**Strain along [001] under uniaxial stress needed for Ge2Se3S (C2) to reach a target density**

Calculations with PBE in the unnamed code were run to find the strain along [001] under uniaxial stress that brought the density of Ge2Se3S (C2) to 3.992 g/cm³ within 0.004 g/cm³. No runs could be made outside the settings -1.6, -0.8, 0, +0.8 and +1.6 %.

The first run, at 0 %, gave 4.002 g/cm³. Because stretching a crystal usually lowers its density, and because the value so far was too high, the search continued with +0.8 %. This run gave 3.980 g/cm³. The search ended without a match. 0 % and +0.8 % were adjacent settings whose results bracketed 3.992 g/cm³, yet both fell outside the tolerance. 0 % came closest at 4.002 g/cm³, and a straight line between the two results reached the target at roughly +0.36 %.